At which pressure the lattice parameter c of MnAlFe2 (Heusler) reaches 5.5396 Å, within 0.0040 Å, is determined below by a series of PBEsol calculations in VASP. The available runs are restricted to the settings 0, 3, 6 and 12 GPa.

The initial run is made at 0 GPa and gives 5.5895 Å. The last value was too high. Because pressure usually shortens the lattice parameters, the search continued at 6 GPa, where the value is 5.5424 Å. The result agrees with the target of 5.5396 Å within the tolerance, so no further run is needed.